### Reaching a target lattice parameter c in Hf2Nb3N5 (R-3m) by adjusting the pressure

The question is at which pressure the lattice parameter c of Hf2Nb3N5 (R-3m) reaches 37.522 Å, within 0.040 Å. Calculations with PET-MAD-S 1.6 in UPET 0.3.1 are used to answer it. Runs can be carried out at 0, 5, 10 and 20 GPa, and at no other setting.

The search begins at 20 GPa, which yields 37.028 Å.
The value so far is too low. It is known that pressure usually shortens the lattice parameters. The next run therefore uses 10 GPa, which gives 37.394 Å.
Drawing a straight line through the two latest points places the target near 6.5 GPa. The run is made at 5 GPa, the nearest available setting, and gives 37.598 Å.
The search ends without a setting inside the tolerance. The target of 37.522 Å falls between the results for the adjacent settings 5 GPa and 10 GPa. The better of these is 5 GPa, which gives 37.598 Å. Interpolating linearly between them gives roughly 6.9 GPa.